### What strain along [111] under uniaxial stress gives TiNiGe (half-Heusler) the wanted band gap

For TiNiGe (half-Heusler) I look for the strain along [111] under uniaxial stress that brings the band gap to 0.801 eV, give or take 0.004 eV, using HSE06 in VASP. The settings available to me are 0, +0.8, +1.6 and +2.4 %, and no others.

Run 1, at 0 %, gives 0.863 eV. Result of the first run too high, and that run used the extreme setting at its end of the range. So I can only move one way. +0.8 % gives 0.834 eV. From a straight line through the last two runs the target should lie at about +1.71 %. At +1.6 %, the closest I can use, I get 0.804 eV. That is within the tolerance, so I stop here after three runs.